# Crystals of space group C2/m screened by mean nearest-neighbour distance

Here we search 14 crystals of space group C2/m for a mean nearest-neighbour distance of 2.823 Å. The tolerance is 0.050 Å. We calculate one candidate after the other with PBE in GPAW 26.7.0. Here is the mean atomic mass of each candidate. These values are already known.

```
candidate    mean atomic mass (u)
BiS2                           91
Ge4C                           61
TiMo2SnS8                      51
Cu2P2O7                        27
Sr2NiTeO6                      46
WP2                            82
TaNb3O8                        49
Ga2In3                         97
Sr2SnPbO6                      60
ScHf3Al2Ga2                    97
Cd8Se5S3                       87
MnFeB8                         20
CsRbLi4I6                      84
Cr2CuS4                        42
```

We can lean on earlier results for crystals of space group C2/m. In those, crystals with a higher mean atomic mass mostly had a larger mean nearest-neighbour distance. The choice follows this trend.

We start with Cr2CuS4. The result is 2.321 Å. We are below the target. So we look for a higher mean atomic mass. Ge4C, at 61 u, gives 2.134 Å. This is further from the target than before, even though Ge4C was chosen by the rule of thumb. Clearly the mean atomic mass is not the only thing that matters. We keep going. We are below the target. So we look for a higher mean atomic mass. Ga2In3, at 97 u, gives 3.104 Å. A straight line through the last two results puts the target at a mean atomic mass of about 87 u. Of the crystals left, Cd8Se5S3 comes nearest, at 87 u. It gives 2.789 Å. So the search ends here, after four runs. This is the crystal we wanted.